# Worked example: the strain along [1-100] under uniaxial stress at which GeBi2Te4 (R-3m) reaches a given density

Worked exercise: using rVV10 in VASP, determine the strain along [1-100] under uniaxial stress for which the density of GeBi2Te4 (R-3m) equals 7.03 g/cm³ to within 0.01 g/cm³. Runs are available at -3.6, -2.4, -1.2 and 0 % only, so the answer must be sought among these settings.

Starting at 0 %, the result is 6.97 g/cm³. As the current value is too low and stretching a crystal usually lowers its density, the search moves to -1.2 %. This gives 7.00 g/cm³. Drawing a straight line through the two most recent results, we expect the target near -2.4 %. We therefore run at -2.4 %, the closest setting to hand, and obtain 7.03 g/cm³. This is within the tolerance, so the search stops here.